Which of 11 crystals of four elements has a volume per atom of 16.335 Å³, within 0.300 Å³? Candidates are calculated one at a time with PET-OMat-S using UPET 0.3.1.

The mean atomic mass is already known for each candidate. It is listed below.

```
candidate    structure  mean atomic mass (u)
Ti4AlPbC2        P-6m2                 56.21
CaMgSi2O6         C2/c                 21.65
Ni3Cu2AgBi2       Pmm2                103.63
Hf2FeCuO6           R3                 57.24
ScGeBiTe4         Cccm                119.57
ZrCo6PtGe5       P-6m2                 77.16
ZrTi3Si3Ge          Pm                 48.96
CuAgAuSn         F-43m                121.77
Li4NiHg2Sn         R3m                 75.79
HfTa2Nb2N5         R3m                 79.62
ZnCd2CuO4         P3m1                 52.22
```

The choice of candidate relies on earlier results for crystals of four elements. In those results, the volume per atom is mostly larger where the mean atomic mass is higher. First, ZnCd2CuO4 is calculated. It gives 14.428 Å³. The value falls short of the target. The search moves to a higher mean atomic mass. Hf2FeCuO6 has 57.24 u and gives 11.867 Å³. Hf2FeCuO6 did not follow the tendency. Its result is further from the target. The mean atomic mass is not the whole story, and the search goes on. To bring the value up, HfTa2Nb2N5 is calculated next, with a higher mean atomic mass of 79.62 u. It yields 11.091 Å³. This goes against the rule of thumb. HfTa2Nb2N5 moved the result away from the target. Factors other than the mean atomic mass play a part. A crystal with a higher mean atomic mass is needed because the last value is too low. The choice falls on Ni3Cu2AgBi2 (mean atomic mass 103.63 u), which gives 16.153 Å³. Ni3Cu2AgBi2 meets the target with 16.153 Å³.